Among 13 nitrogen-doped crystals that contain oxygen, I look for one with a substitution energy of 4.90 eV, allowing 0.10 eV either way. Each candidate is calculated separately with PBEsol in VASP.

Earlier calculations give the change in volume per atom of each candidate, listed in the table below.

```
candidate  crystal structure                     defect  change in volume (%)
TaNbV2O10                 P4  N-doped, cell of 28 atoms                  0.83
RuO2                P4_2/mnm  N-doped, cell of 24 atoms                  0.34
BaZrO3                I4/mcm  N-doped, cell of 30 atoms                  0.62
ReO3               ReO3 type  N-doped, cell of 32 atoms                  0.13
Mg3Zn5O8                  Pm  N-doped, cell of 32 atoms                 -0.08
Ta2O5                   Pbam  N-doped, cell of 28 atoms                  0.74
ScAlCO                  R-3m  N-doped, cell of 32 atoms                 -0.81
RbNaH2O2                  Pm  N-doped, cell of 36 atoms                  0.51
Al2O3                   C2/m  N-doped, cell of 30 atoms                  0.91
BiSbO4                  Cmmm  N-doped, cell of 24 atoms                 -0.52
MgZnCdO3                P3m1  N-doped, cell of 24 atoms                  0.09
LaTi2BiO6                R32  N-doped, cell of 30 atoms                  0.10
MgCO3                   R-3c  N-doped, cell of 30 atoms                  0.92
```

Within nitrogen-doped crystals that contain oxygen, the earlier data show that a larger change in volume per atom usually means a higher substitution energy. This guides which crystal I look at next.

I start with N-doped TaNbV2O10, whose substitution energy comes out as 5.34 eV.

That is too high, so I turn to a crystal with a smaller change in volume per atom: N-doped Ta2O5, whose change in volume per atom is 0.74 %. It gives 4.89 eV.

With this crystal I have found the one with 4.90 eV, after two runs in all.